The pressure that brings the volume per atom of GeC (wurtzite) to 11.64 Å³ ± 0.02 Å³ is sought, using PET-OMAD-S+D3(BJ) in UPET 0.3.1. Only the following settings are available for runs: 0, 1.5, 3 and 4.5 GPa.

Starting at 0 GPa gives 11.68 Å³. Pressure lowers the volume per atom. As the value is too high, 1.5 GPa is the next setting to try. It gives 11.59 Å³. Look at 0 GPa and 1.5 GPa. No other setting lies between them. The target of 11.64 Å³ falls between their results. But both results miss the tolerance. So the search ends with 0 GPa as the closest, at 11.68 Å³. Drawing a straight line between the two results gives about 0.7 GPa.